Search over thickness of a film with (010) faces for a chosen electron affinity of Sc2TeS2 (Immm)

At which thickness of a film with (010) faces does the electron affinity of Sc2TeS2 (Immm) come to 4.34 eV, within 0.02 eV? Calculations with PBEsol in the unnamed plane-wave code answer this. Results are available for 5.1, 7.6, 10.1 and 12.6 Å, and nowhere in between.

A first calculation at 5.1 Å yields 3.97 eV. Starting from an end of the range produced a value that was too low, so all remaining candidates lie on one side. Next in line is 7.6 Å, with a result of 4.29 eV.

Since the direction was right but the step too small, 10.1 Å comes next, with 4.34 eV. This is within the tolerance, so the search ends here.